We seek, among 11 crystals of space group P4/mmm, a crystal with a Debye temperature of 295.05 K. A deviation of 7.00 K is accepted. Each candidate is calculated separately with r2SCAN, using GPAW. For each candidate, the mean nearest-neighbour distance has already been calculated. We collect these values here.

| candidate | mean nearest-neighbour distance (Å) |
|---|---|
| VIr | 2.6643 |
| HfTaGe2 | 2.6537 |
| TaCu | 2.7502 |
| LiSb | 3.1227 |
| CsZn4AsP2 | 2.5946 |
| In2AsP | 2.7876 |
| NaLiCl2 | 2.6969 |
| NbCu | 2.7516 |
| HfIr | 2.8399 |
| RbTlH2 | 2.9825 |
| MnAl2 | 2.5253 |

We draw on earlier results for crystals of space group P4/mmm. In these, a larger mean nearest-neighbour distance usually comes with a lower Debye temperature. The search is guided accordingly. The starting candidate is LiSb. The value obtained is 219.78 K. This is too low. The next candidate should have a smaller mean nearest-neighbour distance. We take RbTlH2, with a mean nearest-neighbour distance of 2.9825 Å. It gives 158.91 K. Against expectation, RbTlH2 moved away from the target. The mean nearest-neighbour distance is a useful guide, but not a complete one. We proceed. Next, NbCu was chosen for its smaller mean nearest-neighbour distance of 2.7516 Å, since the previous value was too low. It yields 340.10 K. A straight line through the last two results puts the target at a mean nearest-neighbour distance of about 2.8090 Å. Of the remaining candidates, In2AsP comes nearest, at 2.7876 Å. It gives 292.57 K. The result matches the target of 295.05 K. This crystal is the one sought.